We asked at which biaxial strain in the (001) plane the density of MnFePt6 (P4/mmm) reaches 17.412 g/cm³, to within 0.020 g/cm³, and answered this with PBE calculations in VASP. Only the settings 0, +1, +2 and +3 % are accessible in these calculations.

We started at +1 %, which gives 17.537 g/cm³. Our value is too high. We know that stretching a crystal usually lowers its density, so the next setting to try is +3 %, and it yields 17.273 g/cm³. A straight line through the last two runs reaches the target at about +1.9 %. The nearest available setting is +2 %, which gives 17.402 g/cm³. This value is close enough to the target of 17.412 g/cm³, and no further runs are needed.